Tuning the volume per atom of ReMoTeS3 (P3m1) through the pressure

Our question concerns ReMoTeS3 (P3m1): what pressure brings its volume per atom to 18.540 Å³, give or take 0.030 Å³? To find out, we run PBE+D3(BJ) calculations in VASP 6.6.1. The set of possible settings is fixed: runs can be made at 0, 0.5, 1, 1.5 and 2 GPa, but not at any other value.

The first calculation, at 0 GPa, yields 19.040 Å³. Since the value is too high and pressure lowers the volume per atom, there is no need to test settings on the other side. The next run, at 1 GPa, produces 18.651 Å³. A straight line through the last two runs reaches the target at about 1.29 GPa. The nearest available setting is 1.5 GPa, and it gives 18.479 Å³. Since 1 GPa and 1.5 GPa are neighbouring settings and neither of their results comes within the tolerance of the target, there is nothing left to try, even though the target of 18.540 Å³ lies between them. We therefore record 1.5 GPa, with 18.479 Å³, as the closest setting, and note that linear interpolation puts the target at about 1.32 GPa.

The runs discussed so far are summarised below, in the sequence in which they were performed.

| pressure (GPa) | volume per atom (Å³) |
|---|---|
| 0 | 19.040 |
| 1 | 18.651 |
| 1.5 | 18.479 |